## Search over share of S replaced by Se for a target work function in NbS2 (single layer)

We search for the share of S replaced by Se at which the work function of NbS2 (single layer) reaches 5.622 eV within 0.020 eV, computing each run with PBEsol in SIESTA 5.4.2. We restrict the calculations to the settings 0, 37.5, 62.5, 75 and 100 %, since the setup admits no others.

Starting at 0 %, we find 6.028 eV.

An extreme setting opens the search, and its result exceeds the target. The remaining candidates therefore all lie on one side. The protocol now runs 37.5 % and records 5.843 eV.

A straight line through the two latest runs points to about 82 %. The closest available setting, 75 %, returns 5.698 eV.

A linear estimate from the last two runs places the target near 95 %. We run at 100 %, the closest setting available, and obtain 5.615 eV.

With this result inside the tolerance around the target of 5.622 eV, the search concludes after four runs.

The table below lists all runs described above, in the order in which we make them.

```
share replaced (%)  work function (eV)
0                                6.028
37.5                             5.843
75                               5.698
100                              5.615
```